To find which of 10 crystals that contain tungsten reaches a mean nearest-neighbour distance of 2.649 Å within 0.020 Å, the mean nearest-neighbour distance is calculated for one candidate after another with MACE-MPA-0 in MACE.

The mean atomic mass of each candidate is already known and is listed below.

\begin{tabular}{lrr}
\hline
candidate & structure & mean atomic mass (u) \\
\hline
Ti2WC3 & I4/mmm & 53 \\
W3Mo2 & C2/m & 149 \\
WMo2 & I4/mmm & 125 \\
V2W2CN3 & Pmm2 & 65 \\
TiCu2AgW & I4mm & 93 \\
ZnWO4 & P2/c & 52 \\
MgWPb2O6 & Fm-3m & 72 \\
WMo & Cmme & 140 \\
CuW & P4/mmm & 124 \\
WMo3N4 & P-6m2 & 66 \\
\hline
\end{tabular}

Earlier results for crystals that contain tungsten show that those with a higher mean atomic mass mostly have a larger mean nearest-neighbour distance. This guides the choice.

First calculated: ZnWO4, at 1.920 Å. To bring the value up, WMo is taken next, with a higher mean atomic mass of 140 u. It gives 2.735 Å. Joining the last two results by a straight line, the target corresponds to a mean atomic mass near 131 u. Next is WMo2, at 125 u, giving 2.735 Å. The result exceeds the target. Next is a crystal with a lower mean atomic mass, CuW (124 u), which gives 2.650 Å. This is the crystal sought, and the search ends.